## Which of the crystals of two elements has the Young's modulus we want

Here there are 12 crystals of two elements, and the goal is the one whose Young's modulus comes to 58 GPa, within 6 GPa. Each candidate is calculated separately with RPBE, using GPAW. Earlier calculations provide the mean nearest-neighbour distance for all of the candidates, collected in this table:

| candidate | structure | mean nearest-neighbour distance (Å) |
|---|---|---|
| GaP | R-3m | 2.3380 |
| LaBi | rock salt | 3.3630 |
| ScRu | CsCl type | 2.8031 |
| ScPt | CsCl type | 2.8810 |
| SiGe | P-6m2 | 2.4362 |
| InN | rock salt | 2.3665 |
| GaP | rock salt | 2.6061 |
| TaC | zinc blende | 2.1031 |
| InAs | rock salt | 2.8975 |
| SiGe | zinc blende | 2.4477 |
| ScN | rock salt | 2.2692 |
| Si3As4 | P-43m | 2.4443 |

Earlier results for crystals of two elements show that a larger mean nearest-neighbour distance mostly goes with a lower Young's modulus, and we use that to pick the next candidate.

The first candidate is SiGe (zinc blende), with a Young's modulus of 129 GPa. The result is too high, so a crystal with a larger mean nearest-neighbour distance comes next: ScRu, with a mean nearest-neighbour distance of 2.8031 Å. It gives 136 GPa. The result for ScRu moved away from the target, against the rule of thumb, so the mean nearest-neighbour distance isn't the whole story. Still, the search goes on. We're above the target, so we pick InAs, whose mean nearest-neighbour distance of 2.8975 Å is larger. That gives 65 GPa. We're above the target, so we pick LaBi, whose mean nearest-neighbour distance of 3.3630 Å is larger. That gives 62 GPa. So the search stops here, since this crystal is the one we were after, found after four runs.